On the choice of biaxial strain in the (0001) plane that gives ZrHf2S6 (R-3) a desired volume per atom

This section follows a search for the biaxial strain in the (0001) plane that gives ZrHf2S6 (R-3) a volume per atom of 21.250 Å³, within 0.050 Å³, the volume per atom being calculated with PBE+D3(BJ) in VASP. Only the settings -1, 0, +1 and +2 % are open to calculation, which means that the value in question has to be located within this fixed set.

The first run, at 0 %, gives 21.602 Å³.

It is known that stretching a crystal usually gives it more volume. With the current value too high, this fixes the side on which the search must continue, and the run with -1 % returned 21.251 Å³. The result falls within the tolerance of the target, and the search is complete after two runs.